## Tuning the mean nearest-neighbour distance of MgBe3Ge4P8 (C2) by biaxial strain in the (001) plane

At what biaxial strain in the (001) plane would the mean nearest-neighbour distance of MgBe3Ge4P8 (C2) reach 2.226 Å, within 0.001 Å? Calculations with r2SCAN in VASP 6.6.1 were used to find out. Only a fixed set of settings was available for the simulations: -2.25, -1.5, -0.75 and 0 %.

At 0 %, the starting point, the result was 2.234 Å. The value so far was too high. Since stretching a crystal usually moves its atoms apart, the next run used -0.75 %, which gave 2.226 Å. With that, the target of 2.226 Å was met, and the search stopped.